Finding the biaxial strain in the (100) plane that gives ScAlN2 (P-4m2) a target mean nearest-neighbour distance

The task is to find the biaxial strain in the (100) plane at which ScAlN2 (P-4m2) has a mean nearest-neighbour distance of 1.9722 Å, to within 0.0009 Å. The calculations use PBEsol in VASP. The available settings are -0.75, 0, +0.75 and +1.5 %, and no others can be used for a run.

We start at 0 % and obtain 1.9672 Å. So far the result is too low. We know that stretching a crystal usually moves its atoms apart, and this tells us which side to move to. The next setting is +1.5 %, and it gives 1.9769 Å. Drawing a straight line through the last two points, we expect the target at about +0.77 %. At +0.75 %, the nearest setting we can use, the result is 1.9719 Å. That is within the tolerance, and the search ends here.